# Finding a crystal with a given formation energy among crystals that contain gallium

We have 11 crystals that contain gallium. We want one with a formation energy of -1.08 eV/atom, give or take 0.10 eV/atom. Each candidate is calculated separately with PBE in CP2K. Each candidate has a known mean atomic mass. The following table lists them.

| candidate | structure | mean atomic mass (u) |
|---|---|---|
| LuScAlGaO6 | Cm | 41 |
| LuGa3O6 | R3 | 48 |
| GaAgO2 | I-42d | 52 |
| Al3Ga3BiSb3As2 | Cm | 85 |
| ScGa5Co | P4/mmm | 65 |
| MgScGaO4 | R3m | 29 |
| AlGa2In4As7 | C2 | 82 |
| LiGa2AgSi2 | P-3m1 | 52 |
| Ga2In2SbP3 | Cm | 73 |
| Y4GaN5 | R-3m | 50 |
| GaCo4Ge3 | Pmc2_1 | 65 |

Earlier results for crystals that contain gallium show a trend. Those with a higher mean atomic mass mostly have a higher formation energy. We use this to guide our choice.

Let us begin with MgScGaO4. Its formation energy is -2.64 eV/atom.

The value lies below the target. The next candidate should have a higher mean atomic mass. GaAgO2 has 52 u, and it gives -1.14 eV/atom.

This crystal fits. The search is over.